Choosing the strain along [110] under uniaxial stress at which Sc2Hg3Sb4 (P-43m) attains a required volume per atom

This section looks for the strain along [110] under uniaxial stress at which the volume per atom of Sc2Hg3Sb4 (P-43m) comes to 31.93 Å³ (to within 0.01 Å³). The calculations use r2SCAN in VASP 6.6.1. The choice of settings is limited to 0, +1.2, +2.4 and +3.6 %, and no further values can be calculated.

We begin at +2.4 %, which gives 32.09 Å³. The value so far is too high. Since stretching a crystal usually gives it more volume, the next setting to try is +1.2 %, which gives 32.02 Å³. A linear estimate from the last two runs puts the target at roughly -0.3 %. We therefore run at 0 %, the closest available setting, and obtain 31.93 Å³. That is close enough to the target to count, and the search ends here.